Screening crystals that contain ruthenium for a chosen value of density of states near the Fermi level

Among 11 crystals that contain ruthenium, we look for one whose density of states near the Fermi level is 0.51 states/eV per atom, allowing 0.02 states/eV per atom. Each candidate's density of states near the Fermi level is calculated in turn using rSCAN in VASP 6.6.1. The geometries were taken from an earlier relaxation with r2SCAN, a method different from the one used here.

Each candidate's mean atomic mass is known already. These values are listed below.

```
candidate	structure	mean atomic mass (u)
Ir5Ru	C2/m	177
RhRu7	Amm2	101
Ru2Mo2CN3	P3m1	56
Al3RhRu2	Cmmm	64
Ni2Ir3RuSi3	P3m1	98
Nb2Al3CuRu4	Amm2	73
Sr2RuS2O2	Imm2	53
RuMo2Si6	P-3m1	51
TiNb4Ru5	P4/mmm	92
CoRu	NiAs type	80
La2AlRuO6	R-3	50
```

Since earlier results for crystals that contain ruthenium show that a higher mean atomic mass mostly comes with a higher density of states near the Fermi level, we choose the next candidate with this in mind.

1. The first candidate is Al3RhRu2, whose density of states near the Fermi level comes out at 0.61 states/eV per atom.
2. Since the result is above the target, we turn to a crystal with a lower mean atomic mass, namely La2AlRuO6 (50 u). It gives 0.43 states/eV per atom.
3. Drawing a straight line through the last two results, we expect the target near a mean atomic mass of 56 u. The closest remaining candidate is Ru2Mo2CN3 (56 u), which yields 0.80 states/eV per atom.
4. That is too high, so the next candidate should have a lower mean atomic mass: RuMo2Si6, with 51 u, which gives 0.52 states/eV per atom.

The search is thus finished after four runs, since this crystal is the one we set out to find.